**Search over pressure for a chosen density of AlP (zinc blende)**

Calculations with PBEsol in VASP 6.6.1 were used to find at which pressure the density of AlP (zinc blende) came to 2.410 g/cm³, within 0.008 g/cm³. The available settings were limited to 0, 1.5, 3 and 6 GPa, and no runs were made at other values.

The search began at 0 GPa, where the calculation gave 2.351 g/cm³. The result up to this point was too low. Because pressure raises the density, the setting was changed to 3 GPa. This gave 2.428 g/cm³. Next came 1.5 GPa, between 0 GPa and 3 GPa, whose results lay on either side of the target. It gave 2.390 g/cm³. No setting met the tolerance. The target of 2.410 g/cm³ fell between the results for the neighbouring settings 1.5 GPa and 3 GPa, yet both missed it. 3 GPa came closest, at 2.428 g/cm³. Linear interpolation between the two placed the target at about 2.3 GPa.